Searching crystals of space group P4mm for a given effective electron mass

In this exercise we search among 9 crystals of space group P4mm for one whose effective electron mass is 0.40 mₑ within 0.01 mₑ. Each candidate is calculated in turn with PBEsol in ABINIT. We start from what earlier calculations have already established, namely the band gap of each candidate, given in the table that follows.

| candidate | band gap (eV) |
|---|---|
| Ba3ZrTi2O9 | 1.81 |
| PbZrO3 | 2.13 |
| BaTiO3 | 1.84 |
| K3TaNb2O9 | 1.54 |
| Sr2TiPbO6 | 0.76 |
| ZrSnO3 | 1.28 |
| SrTiO3 | 1.89 |
| SnPbO3 | 1.14 |
| ScAl2InN4 | 0.55 |

The search is guided by a trend seen in earlier results for crystals of space group P4mm. In these, the ones with a larger band gap mostly have a larger effective electron mass as well.

For BaTiO3, our first candidate, the result is 0.59 mₑ. This is too high, so we turn to a crystal with a smaller band gap: SnPbO3, whose band gap is 1.14 eV. It gives 0.26 mₑ. A linear estimate from the last two points places the target at a band gap of roughly 1.44 eV. We therefore take K3TaNb2O9 (1.54 eV), the nearest of those left, and obtain 0.40 mₑ. The result meets the condition, so this is the crystal sought, found after three runs.